A scan over the pressure to reach a wanted minimum direct gap for TiSO5 (Pnma)

The question here is at which pressure the minimum direct gap of TiSO5 (Pnma) reaches 2.190 eV, within 0.004 eV. We answer it with optB88-vdW calculations in CP2K 2026.2. Before these calculations, all structures had been relaxed with PBEsol. Runs can be done at 0, 1.5, 3, 4.5 and 6 GPa, but not at any setting in between or beyond.

Our starting point is 0 GPa, which gives 2.158 eV.

Starting at one end of the range gave a value below what we want. From here the search can only go one way, so we try 1.5 GPa. The result is 2.181 eV.

Still short of the target in the same direction, we continue to 3 GPa, which gives 2.202 eV.

Between 1.5 GPa and 3 GPa, two neighbouring settings, the result crosses the target of 2.190 eV, yet neither result is close enough to count. The best we can offer is 1.5 GPa, which gives 2.181 eV. Linear interpolation places the target near 2.1 GPa.